Finding the pressure that gives LaHf3Bi5 (P-62m) its wanted lattice parameter a

At which pressure does the lattice parameter a of LaHf3Bi5 (P-62m) reach 9.543 Å, within 0.009 Å? Calculations with PBE in VASP answer this. Only the settings 0, 1.5, 3 and 4.5 GPa are available for a run, and the search stays within them.

The first run, at 3 GPa, gives 9.486 Å. At this point the value is too low. The next run uses 1.5 GPa, because pressure usually shortens the lattice parameters, and it gives 9.526 Å. The last step goes the right way but not far enough, so we move on to 0 GPa. It gives 9.571 Å. The target of 9.543 Å lies between the results for 0 GPa and 1.5 GPa, two neighbouring settings, but neither result falls within the tolerance. The closest is 1.5 GPa, with 9.526 Å. A straight line between the two results reaches the target at about 0.9 GPa.

We now gather the runs described so far into one table, keeping the order in which they are carried out.

| pressure (GPa) | a (Å) |
|---|---|
| 3 | 9.486 |
| 1.5 | 9.526 |
| 0 | 9.571 |